### Which strain along [110] under uniaxial stress gives SiO2 (rutile) the right minimum direct gap

At which strain along [110] under uniaxial stress does SiO2 (rutile) reach a minimum direct gap of 4.963 eV, within 0.010 eV? We answer that by running PBE calculations in GPAW 26.7.0. Keep in mind that the choices are -1.2, 0, +1.2 and +2.4 %. We can't do a run at any other setting.

First try: +1.2 %, which gives 4.767 eV. We're under the target. To see which way things go, we try +2.4 %, and that gives 4.669 eV.

A linear estimate based on the last two runs says about -1.2 %. The nearest setting we have is -1.2 %, giving 4.964 eV. That's within the tolerance of the target, so we can stop here.